Question: at which pressure does the mean nearest-neighbour distance of Si7Ge (Pmm2) reach 2.342 Å, within 0.002 Å? The answer is obtained from Tersoff calculations in LAMMPS 22 Jul 2025. Calculations are available only at 0, 1, 2, 3 and 4 GPa.

The first run, at 4 GPa, gives 2.327 Å.
The result is too low. The next setting, 3 GPa, was taken on the side indicated by the fact that pressure usually brings the atoms closer together. It gave 2.334 Å.
A straight line through the last two results puts the target near 1.9 GPa. At 2 GPa, the nearest setting available, the value is 2.342 Å.
This is within the tolerance of the target, and the search ends.